## CaMnSi (P4/nmm): finding the thickness of a film with (100) faces that gives the wanted work function

At which thickness of a film with (100) faces does the work function of CaMnSi (P4/nmm) come to 2.616 eV, within 0.040 eV? We run PBE calculations in VASP 6.6.1 to find out. We restrict the search to 3.9, 5.9, 7.9 and 9.8 Å, since the setup allows runs at these settings only.

We begin with a run at 5.9 Å, which gives 3.158 eV.

Too high so far. To learn which way to go, we add a run at 7.9 Å, which gives 3.264 eV.

We moved the wrong way. A run on the other side, at 3.9 Å, gives 2.633 eV.

This falls within the tolerance, which completes the search in three runs.